**Finding the thickness of a film with (0001) faces that gives Na3Sb (P6_3/mmc) a chosen mean nearest-neighbour distance**

The aim here is to find the thickness of a film with (0001) faces at which the mean nearest-neighbour distance of Na3Sb (P6_3/mmc) reaches 3.0950 Å, to within 0.0010 Å. This was done with calculations using PBEsol in VASP. Only a fixed set of settings was available for the calculations, namely 4.7, 9.5, 14.2 and 18.9 Å, so the answer has to be one of these.

The search began with a run at 14.2 Å, giving 3.0914 Å. As the value is too low and the right direction is not yet known, the next run was at 9.5 Å. It gives 3.0825 Å.

The last step went the wrong way, so the next run was on the other side, at 18.9 Å. It gives 3.0945 Å. This lies close enough to the target of 3.0950 Å, and the search was therefore stopped after three runs.

All the calculations mentioned so far are collected in the table below, in chronological order.

| thickness (Å) | mean nearest-neighbour distance (Å) |
|---|---|
| 14.2 | 3.0914 |
| 9.5 | 3.0825 |
| 18.9 | 3.0945 |